At which pressure does ZrNCl (R-3m) have a volume per atom of 16.523 Å³? Tolerance 0.070 Å³. Runs use PBE+D3(BJ) in VASP 6.6.1. We can compute at 0, 1.5, 3, 4.5 and 6 GPa and at no other settings.

Started at 0 GPa. Result: 17.180 Å³. So far the value is too high. We know that pressure lowers the volume per atom. That points to 3 GPa, which gives 16.303 Å³. Results at 0 GPa and 3 GPa bracket the target. Tried 1.5 GPa. Got 16.665 Å³. None of the settings gives a result within the tolerance. The target, 16.523 Å³, lies between the results of the neighbours 1.5 GPa and 3 GPa. 1.5 GPa is nearest, with 16.665 Å³. A straight line between them gives about 2.1 GPa at the target.